This section describes a search for the thickness of a film with (110) faces that brings the electron affinity of GaAs (zinc blende) to 3.8 eV, within a tolerance of 0.1 eV. All runs used PBE in GPAW. The setting can take only the values 4.1, 10.2, 16.3 and 22.4 Å, and no other values were available for the calculations.

We started at 10.2 Å, which gives 4.1 eV. This is too high, and a single run does not show in which direction to move, so a second run was made at 16.3 Å. It gives 4.2 eV. The last step took the value further from the target. Going the other way, to 4.1 Å, gives 3.7 eV. With this, the target of 3.8 eV is met within the tolerance, and the search is finished after three runs.